The task is to find the biaxial strain in the (001) plane at which TiPbO4 (Cmmm) has a minimum direct gap of 0.97 eV, to within 0.01 eV, using calculations with LDA in Quantum ESPRESSO. The calculations in this exercise can only be run at the following settings: -1.2, 0, +1.2 and +2.4 %.

The first calculation, at +1.2 %, yields 0.81 eV. This is too low, and from a single run we cannot tell which way to go, so we make a second run at +2.4 %. It gives 0.74 eV. The linear estimate based on the last two runs is about −1.5 %. Since −1.2 % is the nearest setting we have, we run there and find 0.97 eV. That is close enough to the target of 0.97 eV, and the search stops after three runs.